At what biaxial strain in the (110) plane does Na2Se (antifluorite) reach a band gap of 1.94 eV, to within 0.01 eV? To find out, we run PBEsol calculations in VASP 6.6.1 at several settings. Only the following settings are available for runs: -2, -1, 0, +1 and +2 %.

Our first setting is 0 %, which gives 2.01 eV. This is too high. To find out which way the value moves, we make a second run at −1 % and get 2.02 eV. We reverse the direction of the search and run at +1 %. There the value is 1.94 eV. That is close enough to 1.94 eV, and the search ends after three runs.